We ask at which biaxial strain in the (100) plane the density of Sc3Al2N5 (C2/m) reaches 4.337 g/cm³, within 0.010 g/cm³, and answer with PBEsol calculations in VASP 6.6.1. We restrict the search to -4.5, -3, -1.5 and 0 %, since these are the only settings at which a run is possible.

The first run, at 0 %, gives 4.248 g/cm³. The value so far is too low. Since stretching a crystal usually lowers its density, we move to -3 %, which gives 4.441 g/cm³.

We fit a straight line to the last two runs and read off about -1.4 %. The run at -1.5 %, nearest to that, gives 4.344 g/cm³. The result matches 4.337 g/cm³ within the tolerance, which ends the search.